**A search for a given maximum gap near the Fermi level among point defects in crystals that contain aluminium**

In this exercise, the maximum gap near the Fermi level of 13 point defects in crystals that contain aluminium is calculated one at a time with LDA in VASP until one comes within 0.080 eV of 3.714 eV. The table below lists the distance to the site's neighbours of every candidate, taken from earlier calculations.

| candidate | crystal structure | defect | mean distance to neighbours (Å) |
|---|---|---|---|
| InAlN2 | P3m1 | Ga-doped, cell of 36 atoms | 1.9907 |
| Al2CdTe4 | I-4 | Sb-doped, cell of 35 atoms | 2.9841 |
| Al2Ga2InP5 | Imm2 | 25% Si | 2.2813 |
| Al6As5P | Cm | Sb-doped, cell of 24 atoms | 2.5738 |
| Al4GaAs5 | Imm2 | 20% Ge | 2.4639 |
| AlIn3O6 | R3 | Cd-doped, cell of 40 atoms | 2.2517 |
| AlInO3 | R3c | Si-doped, cell of 40 atoms | 1.8209 |
| Ga3AlN4 | P3m1 | C-doped, cell of 32 atoms | 1.9441 |
| Al3GaSb4 | P-4m2 | Sn-doped, cell of 32 atoms | 2.6173 |
| AlBAs2 | R3m | S-doped, cell of 28 atoms | 1.9887 |
| CsAlO2 | Fd-3m | Ge-doped, cell of 32 atoms | 1.8341 |
| AlGa5AsP5 | Pm | Zn-doped, cell of 24 atoms | 2.3310 |
| GaAlSb2 | P-4m2 | Si-doped, cell of 32 atoms | 2.6283 |

Among point defects in crystals that contain aluminium, earlier results show that a larger distance to the site's neighbours mostly goes with a smaller maximum gap near the Fermi level. We use this to choose the next candidate.

1. The first candidate is Sb-doped Al2CdTe4, with a maximum gap near the Fermi level of 1.003 eV.
2. With the value below the target, Ga-doped InAlN2 is chosen for its smaller distance to the site's neighbours of 1.9907 Å. It yields 1.012 eV.
3. Too low. A smaller distance to the site's neighbours is needed, so Ge-doped CsAlO2 (1.8341 Å) is next, giving 3.722 eV.

The search among the candidates therefore ends with this crystal, whose result lies within the tolerance.